Calculations with PET-OMat-S in UPET are made for one candidate after another, to find which of 13 crystals that contain titanium has an elastic constant C11 of 172 GPa within 10 GPa.

The mean nearest-neighbour distance of every candidate is known from previous calculations and is tabulated as follows.

| candidate | structure | mean nearest-neighbour distance (Å) |
|---|---|---|
| LaTiAl4 | P6/mmm | 2.77 |
| HfTi6N7 | I4/mmm | 2.11 |
| Ti3Al2W3 | R32 | 2.59 |
| Li3Ti2Ir3B | R3m | 2.17 |
| Ti2CrC2N | I4mm | 2.09 |
| TiTaO4 | P-42_1m | 2.00 |
| Ti2AlCo | P4/mmm | 2.64 |
| LaTi2SbO6 | R3 | 2.07 |
| ZrTi3B8 | P6/mmm | 1.97 |
| TiCo6Si2Ge4 | P-6m2 | 2.41 |
| Ti3Ta5C4 | P3m1 | 2.29 |
| Ti3TlN | Pm-3m | 2.28 |
| Ti2Ta | cubic Laves | 2.79 |

Within crystals that contain titanium, earlier data show that crystals with a larger mean nearest-neighbour distance mostly have a lower elastic constant C11. This is used to direct the search. First, Li3Ti2Ir3B is calculated, giving 290 GPa. The value lies above the target. The next candidate has a larger mean nearest-neighbour distance: TiCo6Si2Ge4, at 2.41 Å, which gives 299 GPa. The result for TiCo6Si2Ge4 moved away from the target, contrary to the rule of thumb. The mean nearest-neighbour distance therefore does not decide the matter alone. The search continues. Since the result is too high, Ti2AlCo is chosen next for its larger mean nearest-neighbour distance of 2.64 Å. The result is 178 GPa. The calculation for Ti2AlCo gives 178 GPa, which meets the target after three runs.